# Search over the biaxial strain in the (001) plane for a target strain normal to the plane in YSc4N5 (Immm)

Objective: the biaxial strain in the (001) plane at which YSc4N5 (Immm) has a strain normal to the plane of -0.39 %, to within 0.07 %. Method: r2SCAN as implemented in VASP. Calculations are available only at the following settings: -1.6, -0.8, +0.8 and +1.6 %.

An initial run at +1.6 % gives -0.69 %.

The result so far is too low. Given that a crystal that is stretched in a plane usually gets thinner across it, +0.8 % is chosen next and yields -0.36 %. The target of -0.39 % is thus reached within tolerance after two runs.